Problem: which of 9 point defects in crystals that contain zinc has a substitution energy of -0.52 eV, within 0.10 eV? The substitution energy is calculated with r2SCAN in the unnamed code, one candidate at a time. Earlier calculations give the change in volume per atom for each candidate, as listed below.

```
candidate	crystal structure	defect	change in volume (%)
Zn2SiGeAs4	I-4	Al-doped, cell of 32 atoms	0.543
Zn2CdHgSe2S2	Pm	Li-doped, cell of 32 atoms	-2.107
ZnIn2SnAs4	I-42m	Cd-doped, cell of 32 atoms	1.445
Zn3SeS2	P3m1	Cl-doped, cell of 48 atoms	0.796
ZnSe	wurtzite	Ge-doped, cell of 36 atoms	1.889
Cu2ZnSnS4	I-4	O-doped, cell of 32 atoms	-1.486
ZnHgSn2Sb4	I-4	In-doped, cell of 32 atoms	-0.345
ZnHg2Te3	C2	Li-doped, cell of 24 atoms	-3.467
Zn3Ag3Sn2	Pmm2	Cd-doped, cell of 32 atoms	-0.509
```

The choice is guided by earlier results for point defects in crystals that contain zinc: in these, a larger change in volume per atom mostly comes with a higher substitution energy.

1. For Ge-doped ZnSe, the first candidate, the calculated substitution energy is 2.36 eV.
2. Too high. Next is a crystal with a smaller change in volume per atom, namely Li-doped Zn2CdHgSe2S2 (-2.107 %), which gives -1.32 eV.
3. Fitting a straight line to the last two results gives a change in volume per atom of roughly -1.238 %. Of those left, O-doped Cu2ZnSnS4 (-1.486 %) is nearest, and its value is -0.50 eV.

This crystal meets the target -0.52 eV within the tolerance, so it is the one sought. The search ends after three runs.